Using PBEsol in VASP, we vary the biaxial strain in the (0001) plane for ZrMoCS (P-6m2) until its density comes to 6.955 g/cm³, within 0.006 g/cm³. The set of possible settings is limited to -0.5, 0, +0.5 and +1 %.

The search begins with a run at +1 %, which gives 6.830 g/cm³. Our value is too low. It is known that stretching a crystal usually lowers its density. Following that, we try +0.5 % and obtain 6.869 g/cm³. A straight line through the last two runs reaches the target at about −0.60 %. The nearest available setting is −0.5 %, which gives 6.951 g/cm³. That is close enough to the target of 6.955 g/cm³, and the search stops.